# Finding the strain along [0001] under uniaxial stress at which InAlN2 (P3m1) reaches a target mean nearest-neighbour distance

The question: at which strain along [0001] under uniaxial stress does the mean nearest-neighbour distance of InAlN2 (P3m1) reach 2.0023 Å, within 0.0020 Å? We answer it with MACE-MPA-0 calculations in MACE 0.3.16. The setting is limited to a fixed set. It can take -3, -1.5, 0, +1.5 and +3 %, and nothing in between.

Starting at 0 % gives 1.9861 Å. We try +3 % next, because the value is too low and stretching a crystal usually moves its atoms apart. The run gives 2.0033 Å. This is within the tolerance. The search ends after two runs. Between the runs, an interpolation puts exactly 2.0023 Å at about +2.83 %.